BeF2 (P3_121): the share of Be replaced by Li for a given maximum gap near the Fermi level

At which share of Be replaced by Li does the maximum gap near the Fermi level of BeF2 (P3_121) reach 8.2 eV, within 0.1 eV? Calculations with r2SCANh in the unnamed code answer this. The geometries come from an earlier relaxation with PBE. The available settings are limited to 0, 5.56, 11.11 and 16.67 %.

A first calculation at 5.56 % yields 9.2 eV. This is above the target. To learn which way to go, a second run is made at 0 %. It gives 10.1 eV. Joined by a straight line, the last two runs reach the target at about 11.7 %. So the next run is at 11.11 %, the nearest setting available. It gives 8.8 eV. A linear estimate from the last two runs puts the target at about 16.2 %. The closest setting on offer is 16.67 %. It gives 8.2 eV. This is within the tolerance. The search ends.